The question is at which biaxial strain in the (001) plane the maximum zone-centre phonon frequency without LO shift of NiF2 (rutile) reaches 487 cm⁻¹, within 1 cm⁻¹. Calculations with MACE-MPA-0 in MACE 0.3.16 answer it. Runs can be carried out at -1.6, -0.8, 0, +0.8 and +1.6 % and at no other settings.

The first run is at 0 %. It gives 469 cm⁻¹. The value so far is too low. The direction of change is not yet known. A run at −1.6 % is made to find it. It gives 487 cm⁻¹. That meets the target of 487 cm⁻¹. No further runs are needed.